Among 12 crystals of space group Cm that contain antimony, we look for one whose transverse speed of sound comes to 2.149 km/s, allowing 0.040 km/s either way. We calculate the transverse speed of sound with PBE in the unnamed code, one crystal at a time. To guide the search, we can use the mean atomic mass, which is known for all candidates. Here it is:

```
candidate     mean atomic mass (u)
Al3InSb2P2                    62.7
AlGa3SbAs2P                   67.3
AlGaIn2Sb4                   101.7
Al6Sb3AsP2                    55.3
Al3Ga3Sb2As4                  69.4
AlGa2InSbAs3                  78.5
Al6SbAs3P2                    47.5
Al5GaSb2As4                   62.3
AlIn3Sb4                     107.3
GaAlSb2                       85.1
Al6Sb3As2P                    59.0
AlIn3Sb2P2                    84.6
```

Earlier results for crystals of space group Cm that contain antimony show that those with a higher mean atomic mass mostly have a lower transverse speed of sound. We can use this to guide our choice among the candidates.

We begin the search with AlGa2InSbAs3. The result is 2.571 km/s. To bring the value down, a crystal with a higher mean atomic mass is needed. AlGaIn2Sb4, with a mean atomic mass of 101.7 u, gives 2.128 km/s. This falls within the tolerance, so the search is complete after two runs, and this crystal is our answer.